# Finding the biaxial strain in the (001) plane that gives AlCl3 (C2/m) a target density

We want the density of AlCl3 (C2/m) to come to 2.48 g/cm³, give or take 0.01 g/cm³, and we look for the biaxial strain in the (001) plane that does this. Each run is a PBE+D3(BJ) calculation in the unnamed plane-wave code. The available settings are -2.4, -1.2, 0, +1.2 and +2.4 %, and no others can be used for a run.

We begin with 0 %, which gives 2.46 g/cm³. The current value is too low, and since stretching a crystal usually lowers its density, we choose -2.4 % for the next run. It yields 2.57 g/cm³.

We now know the target falls between the results at -2.4 % and 0 %. At -1.2 %, a setting between them, we get 2.52 g/cm³. The settings -1.2 % and 0 % are neighbours, and 2.48 g/cm³ lies between their results. Since neither is close enough, we report 0 % as the nearest, with 2.46 g/cm³. A straight line between the two results would give 2.48 g/cm³ at about -0.4 %.

All the runs above appear in the table below, in the order in which they were performed.

```json
[
  {"strain (%)": 0, "density (g/cm³)": 2.46},
  {"strain (%)": -2.4, "density (g/cm³)": 2.57},
  {"strain (%)": -1.2, "density (g/cm³)": 2.52}
]
```